# Finding the strain along [100] under uniaxial stress that gives In2Ag2Se3S (C2) the wanted volume per atom

We want the strain along [100] under uniaxial stress that brings the volume per atom of In2Ag2Se3S (C2) to 26.738 Å³, allowing 0.009 Å³ either way. Calculations with PET-MAD-S 1.6 in UPET 0.3.1 settle this. The settings we can compute are limited to -2.25, -1.5, -0.75 and 0 %.

To begin with, we calculate at 0 % and get 26.800 Å³.

So far the result is too high. We know that stretching a crystal usually gives it more volume, and that points the search toward -1.5 %. The run with -1.5 % gave 26.712 Å³.

A linear estimate based on the last two runs gives about -1.06 %. The closest available choice is -0.75 %, which yields 26.756 Å³.

The search ends without a match. Results for -1.5 % and -0.75 %, two neighbouring settings, fall on either side of 26.738 Å³, and neither is close enough. The nearest is -0.75 %, which gave 26.756 Å³. Interpolating linearly between them gives about -1.06 % for the target.